The target is an elastic constant C11 of 255.9 GPa, within 5.0 GPa, and the candidates are 11 crystals of space group F-43m. Calculations with MACE-MPA-0 in MACE 0.3.16 are run for one of them at a time.

The following table lists the volume per atom for each candidate, taken from earlier calculations.

```
candidate  volume per atom (Å³)
TaAlCuAg                   15.4
Mg4SiGeO8                  10.1
TaAlAgRu                   15.8
TaAlAgIr                   16.2
MgIn4CdO8                  13.8
MgSc4CdO8                  12.8
Fe2CoGe                    11.8
KSrTaNbO6                  13.4
TiAlCuRh                   14.1
AlFeNiRu                   12.8
Zn4TeO7                    13.8
```

For crystals of space group F-43m, earlier results suggest that where the volume per atom is larger, the elastic constant C11 is mostly lower. That points us toward the next candidate.

Our first choice is Zn4TeO7. The result is 144.2 GPa. That is too low, so we turn to a crystal with a smaller volume per atom: Mg4SiGeO8, whose volume per atom is 10.1 Å³. It gives 271.9 GPa. Since the value is too high, we pick a candidate with a larger volume per atom. That is Fe2CoGe, at 11.8 Å³, which yields 258.9 GPa. This is the crystal we were looking for, and the search ends here.